For H4C5 (P2_1/c), the question is which pressure yields a lattice parameter b of 5.7667 Å within 0.0070 Å. Calculations with rVV10, carried out in the unnamed code, provide the answer. It should be kept in mind that the calculations were restricted to 0, 0.5, 1 and 1.5 GPa.

Starting at 0.5 GPa, the result is 5.8131 Å. The current value is too high, and the physics offers a clear guide here: pressure usually shortens the lattice parameters. Following this, the search turns to 1.5 GPa, where the value is 5.7321 Å. Fitting a straight line to the last two results gives an estimate of about 1.07 GPa. The nearest available choice is 1 GPa, where the calculation returns 5.7642 Å. This meets the target of 5.7667 Å within the tolerance, which concludes the search after three runs.

The table below lists every run described above, in the order in which it was carried out.

```
pressure (GPa)   b (Å)
0.5             5.8131
1.5             5.7321
1               5.7642
```